Question: at which biaxial strain in the (001) plane does the maximum zone-centre phonon frequency without LO shift of Ag2Se (I4/mmm) reach 75.34 cm⁻¹, within 0.60 cm⁻¹? Answered by calculations with PET-OMat-S in UPET 0.3.1. The calculations can be done at -1, -0.5, 0, +0.5 and +1 % and at no other settings.

First run at −0.5 %: 67.89 cm⁻¹.
Too low. One run does not show which way to go, so a second run at +0.5 %: 75.30 cm⁻¹.
That meets the target 75.34 cm⁻¹ within tolerance. Search stopped after two runs.